Which of 14 crystals of space group P6_3/mmc has a volume per atom of 20.4 Å³, within 0.5 Å³? To find out, I calculated the volume per atom of the candidates one at a time with PBEsol in GPAW 26.7.0.

Below is the mean atomic mass of every candidate, which did not need to be calculated:

```
candidate,mean atomic mass (u)
RuB2,40.9
NbN,53.5
ZnSe,72.2
Mo3C2,62.4
MoN2,41.3
Ti2TaC2,60.1
MnNi2Sb,73.5
CoIrGe,107.9
KBa3,112.8
BaTaS3,82.9
BaReO3,74.3
Ag3Sb,111.3
ZrC,51.6
BaNbS3,65.3
```

In earlier results for crystals of space group P6_3/mmc, the mean atomic masses and volumes per atom mostly rise together, a higher mean atomic mass going with a larger volume per atom. I used this when choosing among the candidates.

1. The first candidate was MoN2, for which the volume per atom came out as 9.3 Å³.
2. To bring the value up, the next crystal needed a higher mean atomic mass. I took Mo3C2, with 62.4 u, and the result was 11.9 Å³.
3. Since this falls short of the target, I turned to a crystal with a higher mean atomic mass, namely MnNi2Sb (73.5 u), and obtained 14.0 Å³.
4. A linear estimate from the last two results gives a mean atomic mass of about 107.3 u. The closest remaining candidate is CoIrGe, with 107.9 u, which gave 12.6 Å³.
5. With CoIrGe the result moved the wrong way, contrary to expectation from the mean atomic mass. Other factors evidently play a part, and I carried on with the search. As the value was too low, I moved to KBa3, whose mean atomic mass of 112.8 u is higher. It gave 61.7 Å³.
6. A straight line through the last two results puts the target at a mean atomic mass of about 108.7 u. Of the candidates left, Ag3Sb comes nearest, at 111.3 u, and it gave 20.2 Å³.

That result identifies the crystal I was looking for, and no further candidates were examined.